### Tuning the density of AlBAs2 (R3m) by biaxial strain in the (0001) plane

For AlBAs2 (R3m), we seek the biaxial strain in the (0001) plane at which the density equals 4.213 g/cm³ within 0.008 g/cm³, using PBE calculations in GPAW 26.7.0. For reference, the available settings are -2.25, -1.5, -0.75 and 0 %, and no others.

A first run is made at 0 %. The result is 4.163 g/cm³. A value that is too low calls for a change of setting, and stretching a crystal usually lowers its density. The next choice is -1.5 %, with a result of 4.267 g/cm³.

A linear estimate from the last two runs puts the target near -0.72 %. The closest setting that can be used is -0.75 %, and it gives 4.215 g/cm³. That is close enough to the target of 4.213 g/cm³, and the search stops here.